At which pressure does the lattice parameter c of ZnPb2Te3 (I4/mmm) reach 18.46 Å, within 0.01 Å? Calculations with PET-MAD-S 1.6 in UPET 0.3.1 answer this. No settings other than 0, 0.5, 1 and 2 GPa are available for runs.

A first run at 2 GPa yields 18.28 Å.

The value so far is too low. Since pressure usually shortens the lattice parameters, the next run uses 0.5 GPa, which gives 18.46 Å. This is within the tolerance. The search is complete after two runs.